# Which of the crystals of space group P2/m that contain antimony has the formation energy we want

Out of 10 crystals of space group P2/m that contain antimony, we want the one with a formation energy of -0.611 eV/atom, give or take 0.020 eV/atom. Each candidate gets its own PET-OMat-S+D3(BJ) run in UPET 0.3.1.

Here's the mean atomic mass of each candidate. That part is known already.

```
candidate	mean atomic mass (u)
BiSbTe2Se	133.0
Sb4Te3Se3	110.7
NaLaMg4Sb4	74.6
Bi2Sb2Te5Se	137.8
TaSbBr8	94.2
BiSbTeSe2	123.3
BiSbSe2S	104.1
Sb4Te5Se	120.4
Sb4Se3S3	82.0
BiSbTe3	142.7
```

Earlier results on crystals of space group P2/m that contain antimony tell us something. Mean atomic masses and formation energies mostly rise together there. A higher mean atomic mass points to a higher formation energy. That guides the search.

Let's begin with Bi2Sb2Te5Se. We get -0.208 eV/atom. Above target. Next is BiSbSe2S, whose mean atomic mass is lower, at 104.1 u. We get -0.372 eV/atom. That's above the target. We go for a lower mean atomic mass: Sb4Se3S3, with 82.0 u. Result: -0.307 eV/atom. The result for Sb4Se3S3 moved away from the target. That goes against the rule of thumb. So the mean atomic mass isn't all that counts. We keep going. To bring the value down, we go to a lower mean atomic mass. The candidate NaLaMg4Sb4, at 74.6 u, gives -0.599 eV/atom. This crystal fits. The search ends here.